I am looking for a crystal among 12 crystals of four elements whose longitudinal speed of sound is 4.733 km/s, within 0.100 km/s. Each candidate is calculated in turn with PBE in the unnamed code. For each candidate, the table below lists the mean nearest-neighbour distance from earlier calculations.

```
candidate   structure  mean nearest-neighbour distance (Å)
La2ScAlO6          R3                                 2.07
Mg6Te2SeS3       P31m                                 2.54
MgZnCdTe3        P3m1                                 2.76
ScBS2O             Cc                                 1.71
Mg2ZnCdO4        Amm2                                 2.01
Ba2SrHf3O9     P4/mmm                                 2.26
Y2SiGeO7           Cm                                 1.80
Li4GaBSb2        R-3m                                 2.71
Cd2Sn2As3P         C2                                 2.61
ScAlGa2N4          Cm                                 2.08
KTa2AgO6       P4/mmm                                 2.17
Ge3SnTe2S2         Pm                                 2.65
```

For crystals of four elements, those whose mean nearest-neighbour distance is larger have mostly had a longitudinal speed of sound that is lower, according to earlier results. That guides which candidate comes next.

Ba2SrHf3O9 is calculated first and gives 6.035 km/s.

Above target. The next choice is Mg6Te2SeS3, with a larger mean nearest-neighbour distance of 2.54 Å, giving 4.698 km/s.

So this is the crystal that fits the target of 4.733 km/s. The search ends after two runs.